A search by band gap among crystals that contain germanium

Question: which of 14 crystals that contain germanium has a band gap of 1.920 eV, within 0.200 eV? The band gap is calculated with PBE in Quantum ESPRESSO, one candidate at a time. A relaxation with LDA preceded these calculations.

Known beforehand: the mean atomic mass of every candidate.

| candidate | structure | mean atomic mass (u) |
|---|---|---|
| ZrTiSiGe | Pm | 59.95 |
| LaNbGe2O8 | I-4m2 | 42.09 |
| GeO2 | P3_221 | 34.88 |
| ScTaGe2O6 | Fm-3m | 46.72 |
| SrLi2GeS4 | I-42m | 37.80 |
| InGeBiS4 | I-4m2 | 74.95 |
| Hg2GeSe4 | I-42m | 112.81 |
| Si5GeN8 | Pm | 23.22 |
| Hf2Ni2SiGe | Pmn2_1 | 95.85 |
| Ti2Ni2SiGe | Pmn2_1 | 52.31 |
| CoNiSiGe | P4mm | 54.59 |
| Si3GeO8 | P3m1 | 23.74 |
| MgGeN2 | R3m | 31.24 |
| SiGe9 | R3m | 68.18 |

For crystals that contain germanium, a higher mean atomic mass mostly goes with a smaller band gap. We use this to pick the next candidate. Start with GeO2. Result: 3.634 eV. Too high. Next comes a crystal with a higher mean atomic mass, ZrTiSiGe (59.95 u). Result: 0.000 eV. The last two results define a straight line. It meets the target near a mean atomic mass of 46.70 u. Closest left: ScTaGe2O6, at 46.72 u, giving 1.781 eV. This crystal matches the target 1.920 eV. The search stops after three runs.